This search addresses the thickness of a film with (11-20) faces at which ScAlN2 (P3m1) attains a surface energy of 1.530 J/m² (tolerance 0.009 J/m²), using Quantum ESPRESSO 7.5 at the PBEsol level. The accessible settings were limited to 5, 6.7, 8.3 and 10 Å, and no intermediate values were considered.

An initial run at 6.7 Å yields 1.588 J/m². As this value lies above the target and the direction of change is not yet known, a second run is performed at 8.3 Å, giving 1.567 J/m². The change was in the correct direction yet insufficient. A run further along, at 10 Å, yields 1.534 J/m². The result falls within the tolerance, and the search was terminated at this point.